### Matching a target lattice parameter a within crystals of space group Pmmm that contain carbon

The search covers 14 crystals of space group Pmmm that contain carbon for a lattice parameter a of 3.09 Å, within 0.04 Å. Each candidate is run separately with PBE in GPAW 26.7.0. Below, the mean atomic mass of each candidate, known in advance.

```json
[
  {"candidate": "TiTa3C4", "mean atomic mass (u)": 80},
  {"candidate": "Hf4P3C", "mean atomic mass (u)": 102},
  {"candidate": "Cu3TeC", "mean atomic mass (u)": 66},
  {"candidate": "Cd3CS", "mean atomic mass (u)": 76},
  {"candidate": "Cu3SeC", "mean atomic mass (u)": 56},
  {"candidate": "ZrTi2VC4", "mean atomic mass (u)": 36},
  {"candidate": "Ta3NbC4", "mean atomic mass (u)": 85},
  {"candidate": "Cd3TeC", "mean atomic mass (u)": 95},
  {"candidate": "Cu3CS", "mean atomic mass (u)": 47},
  {"candidate": "TiTa5C6", "mean atomic mass (u)": 85},
  {"candidate": "TiTa7C8", "mean atomic mass (u)": 88},
  {"candidate": "Zr3Ti3In2C2", "mean atomic mass (u)": 67},
  {"candidate": "TiCrCN", "mean atomic mass (u)": 31},
  {"candidate": "Ta5VC6", "mean atomic mass (u)": 86}
]
```

Among crystals of space group Pmmm that contain carbon, those whose mean atomic mass is higher have mostly shown a larger lattice parameter a in earlier results. The search uses this as a guide. First up is Cd3CS, at 3.86 Å. The result is too high. Next comes ZrTi2VC4, whose mean atomic mass is lower (36 u). It gives 3.10 Å. That matches the target of 3.09 Å, so this is the crystal sought, found after two runs.